We searched for the pressure that gave LiCoSeO (R3m) a lattice parameter a of 3.170 Å, within 0.003 Å. The calculations used PET-OMat-S in UPET 0.3.1. Runs were possible only at 0, 1.5, 3, 4.5 and 6 GPa.

At 0 GPa, the first run gave 3.184 Å. So far the result was too high. It is known that pressure usually shortens the lattice parameters. That pointed to 1.5 GPa as the next setting. The run gave 3.171 Å. The result was close enough to the target of 3.170 Å. The search ended after two runs.